For Si5GeC6 (P3m1), the strain along [11-20] under uniaxial stress is varied until the mean nearest-neighbour distance comes to 1.8945 Å within 0.0004 Å, with each run calculated by PBEsol in Quantum ESPRESSO. At present, the calculations can be carried out at -3, -1.5, 0, +1.5 and +3 % only.

The search begins at 0 %, which gives 1.8921 Å.

Our value at this stage is too low, and stretching a crystal usually moves its atoms apart. The next setting is therefore +3 %, with a result of 1.8944 Å. Here the result falls within the tolerance around the target 1.8945 Å, and the search ends.